### Finding the share of S replaced by Te for a target density in Cd6SeS5 (Cm)

We look for the share of S replaced by Te that brings the density of Cd6SeS5 (Cm) to 4.93 g/cm³ (tolerance 0.04 g/cm³), calculating with PET-OMat-S in UPET. Only the settings 0, 20, 60, 80 and 100 % are available for runs.

Starting at 60 %, the result is 5.26 g/cm³. Too high, but one run alone gives no direction. A second run at 80 % gives 5.37 g/cm³. From a linear estimate the target lies at about 0 %. Running at the nearest setting, 0 %, yields 4.72 g/cm³. A straight line through the last two runs reaches the target at about 26 %. The nearest available setting is 20 %, which gives 4.93 g/cm³. With this result inside the tolerance, the search is complete.